**BaCl2 (fluorite): finding the pressure that gives the wanted volume per atom**

At which pressure does the volume per atom of BaCl2 (fluorite) come to 28.8 Å³, within 0.2 Å³? We run PET-MAD-S 1.6 calculations in UPET 0.3.1 to find out. At present the workflow accepts just the settings 0, 2, 4 and 6 GPa.

The first run, at 0 GPa, gives 32.9 Å³. The result so far is too high. Since pressure lowers the volume per atom, the search moves to 4 GPa, which gives 29.8 Å³. The last two runs define a straight line that meets the target at roughly 5.3 GPa. We take 6 GPa, the nearest available setting, and obtain 28.8 Å³. This lies within the tolerance, and the search closes after three runs.